## Screening sheets that contain iodine for a target ionisation energy

We screen 9 sheets that contain iodine for an ionisation energy of 5.6 eV, within 0.1 eV, calculating one candidate after another with PBE+D3(BJ) in GPAW 26.7.0.

The band gap of each candidate is known from earlier calculations:

```
candidate          form  band gap (eV)
CrI2       single layer            0.2
AuI            3 layers            1.4
SrIF       single layer            4.6
MnPbI2Cl2  single layer            1.9
AgI        single layer            2.0
MgZnI4         2 layers            2.0
Bi2PICl2   single layer            1.2
NiI2       single layer            0.3
CuI            2 layers            1.8
```

Earlier results for sheets that contain iodine show that those with a larger band gap mostly have a higher ionisation energy, which guides the choice.

1. First, AuI is calculated: 4.8 eV.
2. Too low, so we move to a larger band gap: AgI, with 2.0 eV, gives 5.6 eV.

The result meets the target of 5.6 eV within tolerance, and the search ends with this crystal after two runs.